We look for the biaxial strain in the (0001) plane that brings the band gap of SiSnC2 (P3m1) to 1.907 eV, to within 0.020 eV, with HSE06 calculations run in VASP. The calculations use structures relaxed previously with PBE. Only -2.4, -1.2, 0, +1.2 and +2.4 % are available as settings for the runs.

Starting point: −1.2 %, giving 1.808 eV. The value falls short of the target. To find the direction, a second run is made at −2.4 %. It gives 1.648 eV. A straight line through the last two runs reaches the target near −0.5 %. The nearest available setting is 0 %, which gives 1.916 eV. That meets the target 1.907 eV within the tolerance. Search complete after three runs.